Using PBEsol in CP2K, I searched for the biaxial strain in the (100) plane that brings the strain normal to the plane of Ta3WC2N2 (Cm) to −0.4 %, within 0.1 %. The available settings are -2.4, -1.2, +1.2 and +2.4 %. No runs are possible between or beyond these values.

My first run was at +2.4 %. It gave −0.7 %. At this point the result was too low. It is known that a crystal that is stretched in a plane usually gets thinner across it, and that told me which side to search on. The next setting was +1.2 %, with a result of −0.4 %. Since this lies within the tolerance, no further runs were needed. The search took two runs in total.